For BaAl2O4 (P6_322), the share of Al replaced by Ga is varied until the volume per atom equals 15.25 Å³ within 0.05 Å³. Each run uses PBEsol in the unnamed plane-wave code. The settings at which a run can be performed are 0, 25, 50, 75 and 100 %, and no intermediate values are available.

The search starts at 0 %, which gives 14.75 Å³. The first run used the outermost setting and gave a value that is too low. Only settings on one side remain, so the next run uses 50 %. It gives 15.23 Å³. This meets the target of 15.25 Å³ within the tolerance, and the search is complete after two runs.